We want to find, among 12 crystals that contain hafnium, one with a density of 9.4 g/cm³ (within 0.2 g/cm³). Each candidate is calculated in turn using PBEsol in Quantum ESPRESSO. The mean atomic mass is already known for every candidate, as listed below.

| candidate | mean atomic mass (u) |
|---|---|
| Hf7TiC5 (Cm) | 104 |
| ZrHfGe2O8 (C222) | 45 |
| Ba2SrHf3O9 (P4/mmm) | 69 |
| ZrHfNb2N4 (Pmm2) | 64 |
| Sr2ZrHfO6 (Fm-3m) | 54 |
| HfTi5C2N2 (C2) | 47 |
| HfGeN2 (P4/mmm) | 70 |
| ZrHfTiRuN4 (Pm) | 59 |
| Hf3WMo2C3N3 (P31m) | 82 |
| Zr5Hf2N7 (C2/m) | 65 |
| ZrHfRu2N4 (P2/m) | 66 |
| HfTi7N4 (Imm2) | 47 |

Among crystals that contain hafnium, the earlier results show a trend: a higher mean atomic mass mostly comes with a higher density. This tells us where to look.

For the first calculation I took HfTi7N4. The result is 6.3 g/cm³. That is too low, so the next candidate should have a higher mean atomic mass: HfGeN2, with 70 u. It gives 10.1 g/cm³. Fitting a straight line to the last two results suggests a mean atomic mass of about 66 u. Among the remaining candidates, ZrHfRu2N4 (66 u) is nearest, and it gives 10.6 g/cm³. ZrHfRu2N4 does not follow the rule of thumb: its result is further from the target. So other factors besides the mean atomic mass play a role. Since the result is too high, I moved to a crystal with a lower mean atomic mass, namely ZrHfTiRuN4 (59 u), which gives 9.4 g/cm³. So this is the one, and the search ends after four runs.